For Y3Pd4 (R-3), the strain along [0001] under uniaxial stress giving a volume per atom of 20.064 Å³ within 0.020 Å³ is located by calculations with PBEsol in VASP 6.6.1. Runs can be performed at 0, +1.5, +3 and +4.5 %, and at no other setting.

The first run, at 0 %, gives 19.931 Å³. It is known that stretching a crystal usually gives it more volume. As the value was too low, the search moved to +3 %, and the result was 20.106 Å³.

The target lies between the results at 0 % and +3 %, so the next run is at +1.5 %, between the two. It gives 20.016 Å³. The target of 20.064 Å³ falls between the results for +1.5 % and +3 %, which are neighbouring settings. Both results miss it by more than the tolerance. The nearest is +3 %, which gives 20.106 Å³. On a straight line between the two, the target corresponds to roughly +2.3 %.